## Adjusting strain along [110] under uniaxial stress to set the minimum direct gap of ZrPtGe (half-Heusler)

The question is at which strain along [110] under uniaxial stress the minimum direct gap of ZrPtGe (half-Heusler) equals 1.79 eV, to within 0.01 eV. It is answered by PBEsol calculations carried out in Quantum ESPRESSO 7.5. Runs are available only at the following settings: -3, -2, -1 and 0 %.

The first run is made at 0 % and gives 1.87 eV. First run: boundary setting, value too high. Consequently only one direction is open. The next run, with −2 %, returns 1.71 eV. From a linear estimate the target lies at about −1.0 %. At −1 %, the nearest available setting, the value is 1.79 eV. The tolerance is met. No further runs are made.